## Searching crystals that contain potassium for a given mean nearest-neighbour distance

Our goal is to find, among 15 crystals that contain potassium, a crystal with a mean nearest-neighbour distance of 3.5867 Å, to within 0.0500 Å. The mean nearest-neighbour distance is calculated with vdW-DF2 in SIESTA, one candidate at a time. We don't have to calculate the mean atomic mass. It is already known for all candidates:

| candidate | mean atomic mass (u) |
|---|---|
| RbKCd2F6 (Fm-3m) | 46.3 |
| K2O (antifluorite) | 31.4 |
| RbKCa2F6 (Fm-3m) | 31.9 |
| KTaO3 (cubic perovskite) | 53.6 |
| KClO3 (P2_1/m) | 24.5 |
| K5NaTe3 (P-62m) | 66.8 |
| RbKZn2F6 (Fm-3m) | 36.9 |
| K5NaSe3 (P-62m) | 50.6 |
| K7LiS4 (P-43m) | 34.1 |
| RbKMg2F6 (Fm-3m) | 28.7 |
| K3Sb (P6_3/mmc) | 59.8 |
| KCl (rock salt) | 37.3 |
| KBrO3 (P2_1/m) | 33.4 |
| KCuMoN2 (P-4m2) | 45.3 |
| K5NaS3 (P-62m) | 35.0 |

We can use a trend from earlier results: among crystals that contain potassium, the mean atomic mass and the mean nearest-neighbour distance mostly rise together. So when the mean nearest-neighbour distance should be larger, we pick a candidate whose mean atomic mass is higher.

1. Our first choice is K5NaSe3, and we get 3.1231 Å.
2. As the result falls short of the target, K3Sb, with a higher mean atomic mass of 59.8 u, is calculated next and gives 3.5669 Å.

This is the one, so we stop the search here.